**Which of the elemental crystals has the wanted maximum atomic spin moment?**

The question here is which of 8 elemental crystals reaches a maximum atomic spin moment of 2.2 μB, give or take 0.1 μB. We calculated the maximum atomic spin moment one candidate at a time, using PBE in GPAW 26.7.0. The table below lists the volume per atom of each candidate, taken from earlier calculations.

| candidate | volume per atom (Å³) |
|---|---|
| Ni (P6_3/mmc) | 10.921 |
| Co (bcc) | 11.145 |
| Mn (I4/mmm) | 11.526 |
| Co (hcp) | 10.905 |
| Co (P6_3/mmc) | 10.933 |
| Fe (bcc) | 11.459 |
| Fe (Fd-3m) | 12.178 |
| Co (I4/mmm) | 11.139 |

Among elemental crystals, earlier results show that a larger maximum atomic spin moment is mostly found where the volume per atom is larger. This guided our choice. The first candidate is Co (I4/mmm), and its maximum atomic spin moment comes out as 1.8 μB. Since this is too low, the next candidate should have a larger volume per atom. We chose Fe (bcc) (11.459 Å³) and got 2.2 μB. Since this is within the tolerance of the target, we can stop here.